## Strain along [001] under uniaxial stress and the mean nearest-neighbour distance of SiGe (Pm)

This section determines, by Tersoff calculations in LAMMPS, the strain along [001] under uniaxial stress for which the mean nearest-neighbour distance of SiGe (Pm) is 2.3668 Å, within 0.0007 Å. Runs are restricted to the settings -3, -2, -1 and 0 %.

A first calculation at -1 % gives a value of 2.3763 Å. At this stage the result was too high. It is known that stretching a crystal usually moves its atoms apart. Accordingly, the search moved to -2 %, where the calculated value was 2.3715 Å.

A linear estimate from the last two runs places the target near -3.0 %. The closest available setting is -3 %, which gives 2.3664 Å. This result lies within the tolerance, and the search ended.